This search finds the biaxial strain in the (010) plane for which ZrMoO5 (Pm) reaches a strain normal to the plane of −0.23 %, with a tolerance of 0.02 %. Runs use revPBE in SIESTA 5.4.2. Calculations can be set up at -1, -0.5, +0.5 and +1 % and at no other settings.

A first calculation at −1 % yields 0.19 %.
The value is too high. Since a crystal that is stretched in a plane usually gets thinner across it, the next run uses +0.5 %, which gives −0.10 %.
A straight-line estimate gives about +1.17 %. The nearest setting, +1 %, yields −0.22 %.
With this result inside the tolerance, the search ends. It took three runs.